The task is to find the strain along [100] under uniaxial stress that brings the uniaxial stress of Ba3Ti2SnO9 (Cmmm) to -6.0 GPa, within 0.6 GPa, using PBE in the unnamed plane-wave code. The runs available to us cover -2.4, -1.2, +1.2 and +2.4 %, and nothing in between.

Starting with +1.2 %, the result is 2.9 GPa.
So far the result is too high. We know that more stretching needs more tensile stress. That points us to -2.4 %, which comes out at -6.4 GPa.
Close enough to -6.0 GPa, and the search ends after two runs.
To get exactly -6.0 GPa, interpolation between the runs suggests about -2.25 %.